**Finding a crystal with a target minimum direct gap among crystals that contain aluminium**

We look for a minimum direct gap of 1.912 eV, within 0.070 eV, among 9 crystals that contain aluminium, calculating one candidate at a time with HSE06+D3(BJ) in VASP. The crystal structures were relaxed beforehand with another method, r2SCAN+D3(BJ).

Each candidate's mean atomic mass is already available:

```
candidate,structure,mean atomic mass (u)
AlIn7Te8,Cm,116
AlIn7Se8,Cm,91
AlSe,P6_3mc,53
AlBAsN,Amm2,32
AlSe,R3m,53
AlSe,P-6m2,53
AlIn7S8,Cm,68
AlGeTe3,P-31m,96
AlH2N,P3m1,11
```

Earlier results show a rule for crystals that contain aluminium: if the mean atomic mass is higher, the minimum direct gap is mostly smaller. The choice follows this rule.

The calculation for AlH2N, the first candidate, gives 6.417 eV. To come down, we choose AlGeTe3, whose mean atomic mass is higher, at 96 u. Its result is 1.768 eV. A linear estimate from the last two results points to a mean atomic mass near 93 u. The closest remaining candidate is AlIn7Se8, at 91 u, which gives 1.365 eV. The rule of thumb fails for AlIn7Se8: its result moved away from the target. The mean atomic mass is not the whole story, so we go on. Since the value is too low, the next candidate has a lower mean atomic mass: AlIn7S8 with 68 u, giving 1.925 eV. This is the crystal we were looking for.